Problem: which of 9 crystals that contain germanium has a mean nearest-neighbour distance of 2.8575 Å, within 0.0400 Å? The mean nearest-neighbour distance is calculated with LDA in VASP, one candidate at a time. For each candidate, the mean atomic mass is already available:

```
candidate,structure,mean atomic mass (u)
GeC7,Cm,19.59
SiGeSn,Cm,73.14
Si3GeC2,Cmc2_1,30.15
GeSnSe2,P4/mmm,87.32
ZrNbSiGe,Pmm2,71.21
NiGe,CsCl type,65.66
GeBi2Sb2Te7,P-3m1,135.61
ZnGeAsP,I2_12_12_1,60.98
Ge2SeS3,R-3m,53.40
```

The choice is guided by earlier results for crystals that contain germanium: in these, a higher mean atomic mass mostly comes with a larger mean nearest-neighbour distance. For SiGeSn, the first candidate, the calculated mean nearest-neighbour distance is 2.4572 Å. Too low, so a higher mean atomic mass is chosen: GeSnSe2, at 87.32 u. Result: 2.8661 Å. This is the crystal that was looked for. The search took two runs.